I looked for one of 13 crystals that contain oxygen with a shear modulus of 22.24 GPa within 3.00 GPa, calculating the candidates one by one with MACE-MPA-0+D3(BJ) in MACE 0.3.16.

For each candidate, the formation energy is known from earlier work, and I've listed it below.

| candidate | structure | formation energy (eV/atom) |
|---|---|---|
| BaSrZrTiO6 | Pmmm | −3.3830 |
| AlInCdO4 | R3m | −2.0909 |
| La2Si2O7 | P2_1/m | −3.4479 |
| Hf2GeSnO8 | Pm | −2.7143 |
| GePbN2O | Cm | −0.0750 |
| TiZn2GeO6 | R3 | −2.1447 |
| MgScGaO4 | Imma | −2.9080 |
| La2ZnSiO6 | P4/mmm | −2.9865 |
| AlInAg2O4 | P-6m2 | −1.5899 |
| YGaPbO4 | I4mm | −2.3449 |
| YAl3O6 | R3 | −3.3123 |
| TiPbSeO2 | P4/mmm | −1.7311 |
| YAlO3 | R32 | −3.3287 |

I chose candidates with one trend in mind: in earlier results for crystals that contain oxygen, those with a higher formation energy tend to have a lower shear modulus.

The first candidate was MgScGaO4, with a shear modulus of 72.34 GPa.

Too high, so I moved to a crystal with a higher formation energy, namely AlInAg2O4 (−1.5899 eV/atom), which gave 47.46 GPa.

Drawing a straight line through the two latest results gives about −0.2538 eV/atom for the formation energy. GePbN2O, at −0.0750 eV/atom, is the nearest of the remaining crystals, and its result was 18.82 GPa.

No luck, I'm sorry to say. The search is done, and whilst the results and the guiding rule suggest a formation energy somewhere from −1.5899 eV/atom to −0.0750 eV/atom, there isn't an untried candidate within those bounds. Of everything tested, GePbN2O came nearest, at 18.82 GPa.